Searching crystals of space group P422 for a target mean nearest-neighbour distance

Target: a mean nearest-neighbour distance of 2.9059 Å, tolerance 0.0300 Å, among 16 crystals of space group P422. The calculations use PBE in VASP 6.6.1 and treat one candidate at a time. The following list shows the mean atomic mass, known for all candidates.

| candidate | mean atomic mass (u) |
|---|---|
| TaNbS8 | 53.0 |
| SrAl4PbTe8 | 101.7 |
| HfWSe8 | 99.4 |
| Hf8Al3Ga | 131.5 |
| ZrWSe8 | 90.7 |
| TaNbTe8 | 129.5 |
| TaSnS8 | 55.6 |
| ZrHfSi2O8 | 37.8 |
| HfWTe8 | 138.3 |
| ZrWS8 | 53.2 |
| CaAl4PbTe8 | 98.3 |
| CaAl4PbS8 | 43.7 |
| TaVS8 | 48.8 |
| Mn2In8CuAg | 100.0 |
| In8CoCuPd2 | 104.5 |
| WSnTe8 | 132.3 |

The choice follows a trend seen in earlier results for crystals of space group P422. Those with a higher mean atomic mass mostly have a larger mean nearest-neighbour distance.

The search begins with TaNbS8, whose mean nearest-neighbour distance is 2.2729 Å. The result stays under the target. The next candidate, TaNbTe8, has a higher mean atomic mass (129.5 u) and gives 2.9001 Å. This crystal meets the target of 2.9059 Å. The search ends after two runs.